This section looks for the number of layers that brings the electron affinity of MgCdCl4 (C2/m) to 3.832 eV within 0.009 eV. Each run is a PBE+D3(BJ) calculation in VASP. The settings we are able to run are 1, 2, 3 and 5 layers, and no others.

The first setting is 5 layers, which gives 3.874 eV.

The first run used the setting at one end of the range, and its result was already too high. That leaves only the settings on one side, so the next run uses 3 layers, which gives 3.835 eV.

The result lies within the tolerance, which completes the search.